To find which of 13 crystals that contain lithium reaches a density of 5.5 g/cm³ (within 0.2 g/cm³), I calculated candidates one after the other using SevenNet-0+D3(BJ) in SevenNet 0.13.0.

Below is the mean atomic mass of each candidate, which was known beforehand.

```
candidate     structure  mean atomic mass (u)
LiScO2         I4_1/amd                    21
Li2GePbSe4          I-4                    76
LiLa4AuO8          Cmmm                    63
LiBr        zinc blende                    43
Li3AsO4            Pnma                    20
Li2CuO2            Immm                    22
LiLuO2         I4_1/amd                    53
KLiTaNbSe6           R3                    79
Li8SnO6             R-3                    18
LiAlO2             R-3m                    16
Na5Li3F8         I4/mmm                    18
LiBiO3             R-3c                    53
LiLa4CuO8          Cmmm                    54
```

For crystals that contain lithium, previous results suggest that the mean atomic mass and the density mostly rise together. Candidates with a higher mean atomic mass should therefore have a higher density, and I chose on that basis. LiScO2 came first and gave 3.5 g/cm³. The value was below the target. Going to a higher mean atomic mass meant LiBr, at 43 u, which gave 3.0 g/cm³. The result for LiBr moved away from the target, against the rule of thumb, so the mean atomic mass is clearly not all that counts. Since the result was too low, I moved to a crystal with a higher mean atomic mass, Li2GePbSe4 (76 u), and got 4.8 g/cm³. To bring the value up, I chose KLiTaNbSe6, with a higher mean atomic mass of 79 u, and it gave 5.4 g/cm³. That puts it within the tolerance, so I stopped the search with this crystal.